CsLuC2O6 (C2/c): uniaxial stress against strain along [100] under uniaxial stress

For CsLuC2O6 (C2/c), the uniaxial stress should be 0.39 GPa, within 0.07 GPa. Which strain along [100] under uniaxial stress gives this? PBEsol calculations in VASP 6.6.1 are used to find out. Runs are possible only at -2, -1, +1 and +2 %.

First run: +2 %. Result: 0.69 GPa. The current value is too high. Physics tells us that more stretching needs more tensile stress. This points to +1 %, which gives 0.35 GPa. This is within the tolerance. The search ends. Exactly 0.39 GPa would follow at about +1.12 %, by interpolation between the runs.